## Finding the share of Sb replaced by As at which AlGa5Sb6 (C222) reaches a set lattice parameter c

Target for AlGa5Sb6 (C222): a lattice parameter c of 5.6808 Å, within 0.0200 Å. I vary the share of Sb replaced by As and calculate each setting with r2SCAN in VASP. I can only run the calculations at 0, 33.3, 66.7, 83.3 and 100 %.

The first setting I try is 33.3 %. Result: 5.9829 Å.

Too high. With a single run I cannot tell the direction, so I make a second run at 66.7 %, which gives 5.8281 Å.

Taking the last two points as a straight line puts the target at roughly 98 %, so I go to 100 %, the nearest setting. It gives 5.6674 Å.

This is close enough to 5.6808 Å, and the search ends.